The longitudinal speed of sound is to be calculated with PBEsol in VASP 6.6.1, one crystal at a time, until one of 9 crystals of four elements is found with a value of 3.130 km/s, within 0.100 km/s. Before the search starts, the mean nearest-neighbour distance of the candidates is already available from earlier calculations. The values are collected here.

```
candidate            mean nearest-neighbour distance (Å)
Cs2Mg2SbP (P4mm)                                  3.0522
LiIn3As2Se2 (P-4m2)                               2.5854
ZnCdNF (P3m1)                                     2.0903
Ca3Ag3BiP2 (P-6)                                  2.7874
TiTaAlW (F-43m)                                   2.7483
CsRbICl (P4mm)                                    3.3842
TiVCN (P4/mmm)                                    2.0677
Li4Zn4SbP3 (P-43m)                                2.5054
ZnAlPS (R3m)                                      2.3149
```

Among crystals of four elements, a larger mean nearest-neighbour distance has mostly gone together with a lower longitudinal speed of sound in earlier results. The search uses this as a guide.

1. The first candidate is TiVCN, with a longitudinal speed of sound of 10.115 km/s.
2. Since the value is too high, the next crystal should have a larger mean nearest-neighbour distance. The choice is CsRbICl, at 3.3842 Å, and it yields 2.209 km/s.
3. The value is too low. We move to a smaller mean nearest-neighbour distance and take Ca3Ag3BiP2 (2.7874 Å), which gives 4.328 km/s.
4. A straight line through the last two results puts the target at a mean nearest-neighbour distance of about 3.1248 Å. Of the remaining candidates, Cs2Mg2SbP comes nearest (3.0522 Å), and it gives 3.183 km/s.

The deviation is within the tolerance. The crystal sought has therefore been found after four runs.